How the pressure is chosen to give AlB3N4 (Imm2) a wanted band gap

The task is to find the pressure at which AlB3N4 (Imm2) has a band gap of 2.245 eV, within 0.010 eV. For this, calculations are made with PBE+D3(BJ) in CP2K. It should be kept in mind that runs are possible at 0, 0.5, 1 and 2 GPa and at no other settings.

First, the calculation is run at 0 GPa, giving 2.325 eV.
A value that is too high was found at the first setting, which lies at the edge of the available range. All remaining candidates are on one side of it. 0.5 GPa is therefore chosen, and the result is 2.249 eV.
The result is close enough to the target, 2.245 eV, and no further runs are needed. In total, two runs were made.